Among 13 films that contain lithium, I searched for the one whose minimum direct gap is 2.119 eV, with a tolerance of 0.100 eV. I calculated the minimum direct gap for each candidate in turn using PBEsol in VASP. From earlier calculations, I already knew the mean nearest-neighbour distance of each candidate. These values are listed here:

| candidate | crystal structure | film | mean nearest-neighbour distance (Å) |
|---|---|---|---|
| Li2MgPb(0001) | P6_3/mmc | 4.3 Å | 2.77 |
| Li2GeO3(100) | Cmc2_1 | 14.4 Å | 1.80 |
| Li2In2TeS3(11-20) | – | 8 Å, Te at the surface | 2.49 |
| Li2PtF6(001) | P4_2/mnm | 9.2 Å | 1.93 |
| LiZnN(110) | half-Heusler | 5.2 Å | 2.03 |
| Li2GePbS4(100) | I-42m | 6.5 Å | 2.35 |
| Li2PdO2(010) | Immm | 3.8 Å | 1.93 |
| Li9BiSb2(001) | Immm | 13.9 Å | 2.75 |
| LiNbO3(11-20) | R3c | 10.3 Å | 1.88 |
| Li2TaSbO6(11-20) | R-3 | 7.8 Å | 1.92 |
| LiSnSb(100) | Cmc2_1 | 6.4 Å | 2.86 |
| LiBeBO3(010) | P-1 | 7.9 Å | 1.49 |
| LiSi2N3(110) | Cmc2_1 | 4.6 Å | 1.73 |

I chose the next candidate based on earlier results for films that contain lithium, where a larger mean nearest-neighbour distance usually comes with a smaller minimum direct gap. The search started with LiSi2N3(110), whose minimum direct gap turned out to be 3.484 eV. Because the result was too high, I looked for a larger mean nearest-neighbour distance and chose Li2GePbS4(100) at 2.35 Å. I got 2.139 eV. So this is the crystal I was searching for, and I stopped at this point.